**Search over biaxial strain in the (001) plane for a target electronic permittivity in VAg3O4 (C2/c)**

Using r2SCAN in the unnamed code, the biaxial strain in the (001) plane is varied until the electronic permittivity of VAg3O4 (C2/c) lies within 0.01 of 5.76. Runs are possible at -2.25, -1.5, -0.75 and 0 % only, so the answer has to be one of these settings.

Starting at 0 %, the calculation gives 5.71. Starting at the edge of the range produced a result that was too low. The search therefore continues on the one remaining side with -1.5 %, for which the calculation gives 5.81. Linear estimation from the last two runs gives about -0.75 %. At -0.75 %, the closest setting available, the result is 5.76. With this value inside the tolerance, the search stops after three runs.